Finding the biaxial strain in the (001) plane at which BaSr2Sn3O9 (P4/mmm) has the desired minimum direct gap

The aim is to find the biaxial strain in the (001) plane at which the minimum direct gap of BaSr2Sn3O9 (P4/mmm) comes to 1.62 eV, within 0.05 eV. Calculations with PBEsol in VASP are used for this. Calculations are possible at -3, -1.5, 0, +1.5 and +3 % and at no other settings.

Starting at 0 %, the result is 1.87 eV. The value is too high, but a single run does not indicate the direction. A second run at −3 % gives 2.42 eV.

From a straight line through the last two points, about +1.4 % is expected to meet the target. The nearest setting is +1.5 %, and it gives 1.59 eV. Since this is within the tolerance, the search is closed, having taken three runs in total.

A summary of the runs, in the sequence in which they were made, is given below.

| strain (%) | minimum direct gap (eV) |
|---|---|
| 0 | 1.87 |
| −3 | 2.42 |
| 1.5 | 1.59 |